### Pressure as a control on the mean nearest-neighbour distance of FeNiSn2 (P6/mmm)

At which pressure does the mean nearest-neighbour distance of FeNiSn2 (P6/mmm) reach 2.57 Å, within 0.01 Å? I answer this question with calculations using PBEsol in VASP 6.6.1. The available data are limited to the settings 0, 3, 6 and 12 GPa.

At 0 GPa, the starting point, the result is 2.61 Å. It is known that pressure usually brings the atoms closer together. With the current value too high, this points me towards 6 GPa, where the result is 2.57 Å. With this result inside the tolerance, no further runs are needed. The search took two runs.